We screen 10 crystals that contain sulfur for an elastic constant C12 of 41 GPa, with a tolerance of 2 GPa. Each calculation uses MACE-MPA-0+D3(BJ) in MACE 0.3.16 and treats a single candidate. Earlier calculations give the volume per atom of each candidate, as listed below.

\begin{tabular}{lrr}
\hline
candidate & structure & volume per atom (Å³) \\
\hline
Cd3Hg3Se5S & P3m1 & 28.7 \\
Ba2Ca2BiAsS & I4mm & 33.4 \\
Hf4SeS7 & P3m1 & 21.9 \\
HfSeS & P3m1 & 22.7 \\
MgHgS2 & P3m1 & 24.2 \\
AlInS3 & R32 & 19.4 \\
NbCuS3 & R3c & 17.8 \\
Zn2Be3Cd2S7 & R3m & 18.4 \\
TiSnS4 & P3m1 & 20.6 \\
ZrPtS4 & P3m1 & 20.6 \\
\hline
\end{tabular}

Among crystals that contain sulfur, those with a larger volume per atom mostly have a lower elastic constant C12, according to earlier results. The search uses this trend.

We compute MgHgS2 first and obtain 52 GPa. The result is too high. We therefore pick a crystal with a larger volume per atom: Cd3Hg3Se5S, at 28.7 Å³. It gives 41 GPa. The target, 41 GPa, is thus met by this crystal. In total the search took two runs.